**The mean nearest-neighbour distance of TiWCN (P3m1) as a function of the strain along [0001] under uniaxial stress**

We want to find the strain along [0001] under uniaxial stress at which the mean nearest-neighbour distance of TiWCN (P3m1) reaches 2.155 Å, within 0.001 Å. To answer this, we run PET-OMat-S calculations in UPET. Calculations can be run only at the settings -3, -2, -1 and 0 %.

We start with -2 % and obtain 2.160 Å.

The result is too high. Physics helps with the next choice here: stretching a crystal usually moves its atoms apart. Following this, we move to -3 %, which gives 2.155 Å.

The result is within the tolerance of the target value, so no further runs are needed. In total the search took two runs.